### Setting the density of CdHgTeS (R3m) by adjusting the pressure

To find the pressure at which the density of CdHgTeS (R3m) comes to 6.656 g/cm³ (within 0.010 g/cm³), I ran PBEsol calculations in VASP. Keep in mind that calculations could only be done for 0, 0.5, 1 and 1.5 GPa.

Starting at 0 GPa, the result is 6.615 g/cm³.

The value so far is too low. Since pressure raises the density, the next setting to try is 0.5 GPa, which gave 6.683 g/cm³.

In the end no available setting works. The target, 6.656 g/cm³, lies between the results of the neighbouring settings 0 GPa and 0.5 GPa, and both fall outside the tolerance. 0.5 GPa is closest, at 6.683 g/cm³, and a straight-line estimate between the two puts the target near 0.30 GPa.